This section searches 12 crystals of space group Pnnm for a crystal with a density of 4.9 g/cm³, to within 0.3 g/cm³. Each candidate in turn is calculated in UPET with PET-MAD-S 1.6.

Already available for all candidates is the mean atomic mass, listed in the following table.

| candidate | mean atomic mass (u) |
|---|---|
| OsP2 | 84.06 |
| RuMoN2 | 56.26 |
| OsAs2 | 113.36 |
| SiN | 21.05 |
| FeTe2 | 103.68 |
| TiAs2 | 65.90 |
| Cs2O | 93.94 |
| In2B | 80.15 |
| SnC | 65.36 |
| Hf2CN | 95.75 |
| OsSb2 | 144.58 |
| FeB4 | 19.82 |

Earlier results for crystals of space group Pnnm show that those with a higher mean atomic mass mostly have a higher density. This trend guides the choice of candidates. We begin with RuMoN2, which gives 9.5 g/cm³. Above the target as it is, this result calls for a crystal with a lower mean atomic mass. The choice falls on FeB4, with 19.82 u, which gives 4.6 g/cm³. Here the target of 4.9 g/cm³ is met, and the crystal in question has been found after two runs.